# Screening of crystals of three elements for a target band gap

Among 12 crystals of three elements, a crystal with a band gap of 6.858 eV, within 0.200 eV, is sought. Candidates are calculated one after the other with GLLB-SC in GPAW. The crystal structures had been relaxed with r2SCAN before these calculations were made. Each candidate is listed below with its mean atomic mass, which was known beforehand.

```
candidate         structure  mean atomic mass (u)
Cs2TeI6               Fm-3m                   128
CsPbI3     cubic perovskite                   144
GaBO3                  R-3c                    26
HfSiC2               P6_3mc                    58
HfTiSe4              P2_1/m                    90
AlAgS2                 R-3m                    50
KMgF3      cubic perovskite                    24
SrSnO3     cubic perovskite                    51
NaIO4                I4_1/a                    36
CdPbSe2               P-4m2                   119
K2TeBr6               Fm-3m                    76
Al2AsP                P-4m2                    40
```

For crystals of three elements, it is known from earlier results that a higher mean atomic mass mostly goes with a smaller band gap. Candidates are chosen with this in mind.

1. A first calculation was made for SrSnO3, giving 3.588 eV.
2. To bring the result up, a candidate with a lower mean atomic mass is needed. The next calculation is for KMgF3, with a mean atomic mass of 24 u, and gives 13.142 eV.
3. A straight line through the last two results puts the target at a mean atomic mass of about 42 u. Of the remaining candidates, Al2AsP comes nearest (40 u), and it gave 2.542 eV.
4. A linear estimate from the last two results places the target near a mean atomic mass of 33 u. The closest remaining candidate is NaIO4, at 36 u, for which 4.715 eV was obtained.
5. The value is too low. The search moves to a lower mean atomic mass. For GaBO3, with 26 u, the result is 6.752 eV.

The result matches the target, 6.858 eV, and this crystal is accepted. The search is completed after five runs.